# Biaxial strain in the (001) plane as a control on the volume per atom of Ga5InN6 (Cm)

We sought the biaxial strain in the (001) plane at which the volume per atom of Ga5InN6 (Cm) reached 11.928 Å³ to within 0.010 Å³, using PBEsol calculations in VASP. Only the settings -1, -0.5, 0, +0.5 and +1 % were accessible to the calculations.

The first run, at 0 %, gave 12.002 Å³. Because stretching a crystal usually gives it more volume, and the value so far was too high, we moved to -0.5 %. It gave 11.923 Å³. That result lay close enough to the target of 11.928 Å³, so no further runs were made. Between the runs, interpolation gave about -0.468 % for exactly 11.928 Å³.